I look for a band gap of 0.8 eV, within 0.1 eV, among 12 crystals that contain tellurium. The calculations are done with HSE06@PBE in GPAW, one crystal at a time. The geometries used here come from an earlier relaxation with PBEsol, which is a different method. For every candidate the mean atomic mass is known in advance, as the following table shows.

```
candidate      structure  mean atomic mass (u)
CdTe              P6_222                 120.0
Cd4TeS3            P-43m                  84.2
SnPb2TeSe2          I4mm                 136.4
BaSnTe2             R-3m                 127.8
Cd4Te3S               Cm                 108.1
SbAsTe2S              Cm                  96.8
Zn6Te3SeS2          P31m                  76.5
Mg5Zn3Cd2Te10         Pm                  90.9
Sr4Te3O            Pm-3m                  93.7
Cd7HgTe2Se6         Amm2                 107.3
Mg6WTeO12            R-3                  32.5
Zn6Te4SeS             C2                  84.5
```

Within crystals that contain tellurium, earlier results point to a trend: the mean atomic mass and the band gap mostly move in opposite directions. I choose the next candidate with this in mind.

The first candidate is Zn6Te4SeS. It gives 2.0 eV. Since the value lies above the target, I choose a crystal with a higher mean atomic mass. This is Cd4Te3S (108.1 u), which gives 1.1 eV. A linear estimate from the last two runs gives a mean atomic mass of about 116.0 u. The closest candidate still available is CdTe, at 120.0 u, and it comes out at 0.8 eV. That is within the tolerance, so this is the crystal I was looking for.